The target is an effective electron mass of 0.15 mₑ, within 0.03 mₑ. The candidates are 14 crystals of three elements. They are calculated one after the other with PBE in VASP.

Below are the candidates with their band gap, taken from earlier calculations.

| candidate | structure | band gap (eV) |
|---|---|---|
| LaTaO4 | P2/c | 3.9 |
| NaYS2 | R-3m | 2.3 |
| MgSiAs2 | I-42d | 1.3 |
| LiMgP | Pnma | 0.6 |
| CsTlCl3 | Fm-3m | 1.0 |
| Li7AgO4 | P-43m | 2.4 |
| Li6CdCl8 | Fm-3m | 4.2 |
| AgSbS2 | R3m | 0.4 |
| Li4B2O5 | C2/c | 4.9 |
| CdCO3 | R-3c | 2.6 |
| Zn6TeSe5 | P3m1 | 0.4 |
| LiHO | Pmc2_1 | 4.6 |
| Si3SnO8 | Fmm2 | 3.3 |
| CaSnO3 | R-3 | 2.9 |

For crystals of three elements, band gap and effective electron mass mostly rise together in earlier results. A larger band gap thus points to a larger effective electron mass. This rule is limited to crystals of three elements.

First comes LiHO. The calculated effective electron mass is 0.55 mₑ. Since the result is too high, the next choice is CaSnO3, with a smaller band gap of 2.9 eV. The calculation gives 0.38 mₑ. A straight line through the last two results puts the target at a band gap of about 0.6 eV. Of the remaining candidates, LiMgP comes nearest, at 0.6 eV. It gives 0.31 mₑ. Too high. Next comes AgSbS2, whose band gap is smaller at 0.4 eV. Its result is 0.17 mₑ. AgSbS2 meets the target with 0.17 mₑ. That took four runs.